Our question is simple to state: what strain along [0001] under uniaxial stress brings the volume per atom of ZrCdSeC (P3m1) to 23.97 Å³, to within 0.03 Å³? Calculations with SevenNet-l3i5 in SevenNet will tell us. Runs are available at -2, -1, 0, +1 and +2 % and at no other settings.

Starting at 0 %, the calculation returns 23.81 Å³. It helps to recall that stretching a crystal usually gives it more volume. With the value too low, this points us toward +1 %, which gives 23.96 Å³. That result is close enough to 23.97 Å³, and we can stop.